The question is at which biaxial strain in the (100) plane the volume per atom of YNbO4 (P2_1/c) reaches 12.487 Å³, within 0.010 Å³. Calculations with LDA in SIESTA 5.4.2 answer it. Runs are available only at -1.5, -1, -0.5 and 0 %.

The first run, at -0.5 %, gives 12.632 Å³. So far the result is too high. Because stretching a crystal usually gives it more volume, the search moved to -1.5 %. That run gave 12.486 Å³. The search finished after two runs. The last result is within the tolerance.